The goal is a mean nearest-neighbour distance of 2.591 Å, within 0.040 Å, among 16 crystals of space group P4/mbm. Each candidate is calculated in turn, using r2SCAN in VASP 6.6.1. For guidance, the known mean atomic mass of every candidate is listed here.

```json
[
  {"candidate": "Hf3Ga2", "mean atomic mass (u)": 135.0},
  {"candidate": "Ge2Sn3", "mean atomic mass (u)": 100.3},
  {"candidate": "LiHg2Si2", "mean atomic mass (u)": 92.9},
  {"candidate": "NiPdB", "mean atomic mass (u)": 58.6},
  {"candidate": "PbSeS", "mean atomic mass (u)": 106.1},
  {"candidate": "Zn3Ge2", "mean atomic mass (u)": 68.3},
  {"candidate": "CrTeO6", "mean atomic mass (u)": 34.4},
  {"candidate": "FeRe2B2", "mean atomic mass (u)": 90.0},
  {"candidate": "RbAlF4", "mean atomic mass (u)": 31.4},
  {"candidate": "Al3Ge2", "mean atomic mass (u)": 45.2},
  {"candidate": "RbAsTe2", "mean atomic mass (u)": 103.9},
  {"candidate": "Sc2Al2Sn", "mean atomic mass (u)": 52.5},
  {"candidate": "KAsTe2", "mean atomic mass (u)": 92.3},
  {"candidate": "Mo3B2", "mean atomic mass (u)": 61.9},
  {"candidate": "NaAsTe2", "mean atomic mass (u)": 88.3},
  {"candidate": "CsAsTe2", "mean atomic mass (u)": 115.8}
]
```

The choice is guided by earlier results for crystals of space group P4/mbm: where the mean atomic mass is higher, the mean nearest-neighbour distance is mostly larger as well.

Starting from NaAsTe2, the calculated mean nearest-neighbour distance is 2.928 Å. Above target, so we choose a lower mean atomic mass. Mo3B2 (61.9 u) gives 2.194 Å. A straight line through the last two results puts the target at a mean atomic mass of about 76.2 u. Of the candidates left, Zn3Ge2 comes nearest with 68.3 u, and it gives 2.578 Å. Here the search ends, since this is the crystal that was looked for.